For HfSe2 (P2_1/c), the aim is to find the thickness of a film with (001) faces at which the band gap becomes 1.231 eV, within 0.007 eV. This was done with r2SCAN, using the unnamed plane-wave code. Before these calculations, the structures had been relaxed with PBEsol. Keep in mind that we can run it at 6.5, 9.7, 12.9 and 16.2 Å, and at no other setting.

The first run, at 9.7 Å, gave 1.253 eV.

That is too high, and from one run alone it isn't clear which way to go, so the second run was at 16.2 Å. It gave 1.159 eV.

Between 9.7 Å and 16.2 Å the result passes the target, so 12.9 Å was next. It came out at 1.236 eV.

This result is close enough to 1.231 eV, so no further runs are needed. The search took three runs in total.